Out of 12 films that contain oxygen, one with an ionisation energy of 6.790 eV is sought, within 0.070 eV. Each candidate is calculated in turn with PBEsol in Quantum ESPRESSO. Previous calculations provide the mean nearest-neighbour distance for all candidates:

| candidate | crystal structure | film | mean nearest-neighbour distance (Å) |
|---|---|---|---|
| Li2TaNbO6(11-20) | R-3 | 10.3 Å | 1.889 |
| YScO3(100) | C2/m | 5.8 Å | 2.109 |
| Y2HfSiO7(010) | Cm | 13.8 Å | 1.852 |
| SrHfO3(001) | Pnma | 5.7 Å | 2.061 |
| GeO2(100) | P4_12_12 | 5.0 Å | 1.762 |
| Sc2SnS2O3(001) | – | 10 Å, S at the surface | 2.146 |
| CsNa3O2(100) | C2/m | 6.7 Å | 2.384 |
| SrWO4(001) | I4_1/a | 5.9 Å | 1.905 |
| ZrO2(001) | P2_1/c | 7.8 Å | 1.994 |
| La2O3(0001) | P-3m1 | 12.1 Å | 2.414 |
| KCaCO3F(11-20) | P-6m2 | 12.7 Å | 1.762 |
| In2O3(110) | C2/m | 6.4 Å | 2.058 |

For films that contain oxygen, earlier results show that the ionisation energy is mostly lower where the mean nearest-neighbour distance is larger. This helps in choosing which candidate to try.

1. First comes GeO2(100), with an ionisation energy of 8.424 eV.
2. Too high. The search moves to a larger mean nearest-neighbour distance and takes ZrO2(001) (1.994 Å). Its result is 7.167 eV.
3. A linear estimate through the last two points gives a mean nearest-neighbour distance of about 2.064 Å. The nearest candidate still untried is SrHfO3(001), at 2.061 Å, and it gives 5.323 eV.
4. A straight line through the last two results reaches the target at a mean nearest-neighbour distance near 2.008 Å. Next is In2O3(110), closest at 2.058 Å, which gives 6.781 eV.

That matches the target of 6.790 eV, so this is the crystal sought. The search stops here.